# Finding the strain along [100] under uniaxial stress that gives YbH2 (Pnma) the wanted transverse strain

Our question is this: which strain along [100] under uniaxial stress brings the transverse strain of YbH2 (Pnma) to 0.44 %, to within 0.04 %? To find out, we run calculations with PBEsol in ABINIT. The available settings are -2, -1, +1 and +2 %, and runs can only be done at these values.

For a start, we try +1 %, which gives -0.23 %. The value so far is too low. Since a crystal that is stretched in one direction usually shrinks across it, the next run uses -1 %, and it gives 0.23 %. Following a straight line through the last two runs, the target should be at about -1.9 %. So we try -2 %, the nearest available setting, and get 0.43 %. We have hit the target of 0.44 % closely enough, so no more runs are needed. In total the search took three runs.